For Pd2SiGe (Pmn2_1), the share of Pd replaced by Pt is varied until the lattice parameter a comes to 3.50 Å within 0.01 Å, with each run calculated by PBE in CP2K 2026.2. We can run the calculations at 0, 25, 50, 75 and 100 %, and at no other settings.

The search begins at 50 %, which gives 3.61 Å.

Since the value is too high and a single run gives no direction, 25 % is tried next, with a result of 3.58 Å.

Going further in the same direction, the run at 0 % gives 3.50 Å.

This lies within the tolerance, so the search ends here.

Below, the runs described in this report are given in the order in which they were performed.

```
share replaced (%),a (Å)
50,3.61
25,3.58
0,3.50
```